**Tuning the minimum direct gap of WS2 (single layer) by biaxial strain in its plane**

Calculations with HSE06@PBE in GPAW 26.7.0 were used to determine at which biaxial strain in its plane the minimum direct gap of WS2 (single layer) came to 2.20 eV, within 0.02 eV. The crystal structures had been relaxed with PBE before these calculations were made. The calculations were restricted to the settings 0, +1, +2 and +3 %, and no other values were accessible.

Starting at +3 %, the first result was 1.92 eV. At the outermost setting the value was too low. This left the settings on one side only, and of these +2 % was taken next. It gave 2.05 eV.

A linear estimate from the last two runs put the target at about +0.8 %, so the next run was made at the nearest available setting, +1 %. It gave 2.19 eV. That value was close enough to 2.20 eV, and no further runs were made. In total the search took three runs.